Which of 11 crystals that contain indium has a band gap of 2.29 eV, to within 0.09 eV? To answer this, the band gap is calculated for one candidate at a time, with PBE+D3 in CP2K 2026.2. Each candidate's mean nearest-neighbour distance, known from earlier work of this kind, is given in the table that follows.

| candidate | structure | mean nearest-neighbour distance (Å) |
|---|---|---|
| In3SbAs2 | I-4m2 | 2.710 |
| GaIn3O6 | R3 | 2.072 |
| AlIn7AsN7 | Pm | 2.139 |
| InSeBr | Pnma | 2.711 |
| In4SbAsP2 | R3m | 2.627 |
| GaIn3As3P | Pmm2 | 2.569 |
| SrLiIn3P4 | P-43m | 2.585 |
| InB6N7 | Fmm2 | 1.486 |
| AlInO3 | R3c | 1.947 |
| InBiO3 | Pnma | 2.216 |
| GaIn2AsP2 | I-4m2 | 2.508 |

Among crystals that contain indium, a larger mean nearest-neighbour distance has mostly gone together with a smaller band gap in earlier results, and this is used to choose among the candidates. For the first candidate, AlIn7AsN7, the band gap comes out at 0.00 eV. Since the value falls short of the target, the next candidate should have a smaller mean nearest-neighbour distance. This is InB6N7, at 1.486 Å, which yields 3.16 eV. The result is above the target. We therefore move to a larger mean nearest-neighbour distance and take AlInO3 (1.947 Å), which gives 2.25 eV. This crystal is therefore the one we were looking for, and no further candidates need checking.